## Tuning the volume per atom of NaAu2 (cubic Laves) through the strain along [110] under uniaxial stress

The aim is to find the strain along [110] under uniaxial stress at which NaAu2 (cubic Laves) has a volume per atom of 19.63 Å³, to within 0.01 Å³. Each run uses PET-OMAD-S in UPET. Only the settings -1.5, -0.75, 0, +0.75 and +1.5 % can be computed.

Starting at 0 %, the calculation returns 19.74 Å³. The value so far is too high. Since stretching a crystal usually gives it more volume, the next setting is -1.5 %. It gives 19.63 Å³. The search ends here, after two runs. The result is within the tolerance.